## The net spin moment per atom of crystals of four elements: a screening

Among 16 crystals of four elements, we look for one that reaches a net spin moment per atom of 1.75 μB, within 0.06 μB, calculating each candidate with AM05 in VASP 6.6.1.

For each candidate, the mean nearest-neighbour distance is already known from earlier calculations:

```
candidate            mean nearest-neighbour distance (Å)
La2MnCoO6 (R-3)                                   2.0197
Mn2NiPd3Ge3 (Amm2)                                2.5194
MnAl2FeSn2 (P-4m2)                                2.5612
MnCoNiPt (Pmmm)                                   2.5379
Fe3CoNiPt (P4mm)                                  2.4716
K2LiFeF6 (P-3m1)                                  2.1433
Na2LiFeF6 (P-3m1)                                 2.0420
CrInCN (P4/mmm)                                   2.2194
MnAlNiSn (F-43m)                                  2.6861
MnFe2PdPt2 (P4/mmm)                               2.6472
K2FeCuH6 (P4/mmm)                                 1.8532
Mn2ZnCoGe2 (P-6m2)                                2.4339
FeNi5PdRe (P4/mmm)                                2.5020
MnNiAgGe (F-43m)                                  2.6163
K2LiFeH6 (P4/mmm)                                 1.9100
MnNiPdPt (Pmmm)                                   2.6302
```

Earlier results for crystals of four elements guide the search. In these crystals, the net spin moment per atom is mostly larger when the mean nearest-neighbour distance is larger.

We begin with K2LiFeH6 and obtain 0.19 μB. A larger mean nearest-neighbour distance should raise the value, so we try MnFe2PdPt2 (2.6472 Å) and find 1.75 μB. This crystal is therefore the one the search looks for.